Target density of states near the Fermi level: a search through crystals that contain manganese

Target: a density of states near the Fermi level of 0.36 states/eV per atom, within 0.03 states/eV per atom. Candidates: 8 crystals that contain manganese. Each is calculated in turn with r2SCAN+SOC in VASP. The calculations used structures relaxed earlier with PBEsol.

The candidates and their known mean atomic masses are as follows.

```
candidate,structure,mean atomic mass (u)
LaMnGe,P4/nmm,88.83
MnB,Cmcm,32.87
Mn3Ge,P6_3/mmc,59.36
MnS,rock salt,43.50
MnPt7,Cmmm,177.56
MnCo,CsCl type,56.94
MnSe,NiAs type,66.95
Mn2FeNi,P2/m,56.10
```

For crystals that contain manganese, earlier results link the mean atomic mass to the density of states near the Fermi level. A higher mean atomic mass mostly means a higher density of states near the Fermi level. Candidates are chosen accordingly. Run 1: MnPt7. Result: 1.01 states/eV per atom. Since the value is too high, LaMnGe follows. Its mean atomic mass of 88.83 u is lower. The calculation gives 0.90 states/eV per atom. The value lies above the target. So the next candidate should have a lower mean atomic mass. MnB is chosen, at 32.87 u. Its result is 0.29 states/eV per atom. Linear estimate: mean atomic mass of about 39.29 u. Nearest remaining candidate: MnS, at 43.50 u. Result: 0.34 states/eV per atom. The tolerance is met. This crystal is the result of the search.